For WMo2S6 (Cm), the strain along [010] under uniaxial stress giving a minimum direct gap of 1.671 eV within 0.007 eV is located with GFN1-xTB calculations in tblite. Calculations can be carried out only at -1.5, -0.75, 0, +0.75 and +1.5 %.

At 0 %, a value of 1.630 eV is obtained. The value is too low. To find which way to go, a run at −0.75 % is made, giving 1.666 eV. This is within the tolerance, and the search ends.